We searched 9 crystals that contain zinc for one with an effective electron mass of 0.052 mₑ (within 0.010 mₑ). Candidates were calculated one after another with LDA in VASP. The band gap of each candidate was already known from earlier calculations and is listed below.

| candidate | band gap (eV) |
|---|---|
| Sc2ZnSiO6 (I4/m) | 1.96 |
| ZnGeN2 (R-3m) | 0.78 |
| ZnCd3TeSe3 (R3m) | 0.48 |
| MgZnSn2O6 (R3) | 2.07 |
| Zn4SeS3 (P3m1) | 1.59 |
| Mg3Zn2CdSe6 (P3m1) | 1.21 |
| Zn7Te5SeS (Cm) | 0.98 |
| Zn5TeS4 (I-4m2) | 1.05 |
| MgZn2Se3 (P3m1) | 1.47 |

Earlier results for crystals that contain zinc showed that those with a larger band gap mostly have a larger effective electron mass. This guided the choice of candidates.

For Zn7Te5SeS, the first candidate, the result was 0.095 mₑ. Since the result was too high, we chose ZnGeN2, with a smaller band gap (0.78 eV). Its result was 0.436 mₑ. The result for ZnGeN2 moved away from the target, against the rule of thumb, so the band gap was not all that counted. The search went on. Since the result was too high, we chose ZnCd3TeSe3, with a smaller band gap (0.48 eV). Its result was 0.050 mₑ. This was the crystal we were looking for, so the search ended after three runs.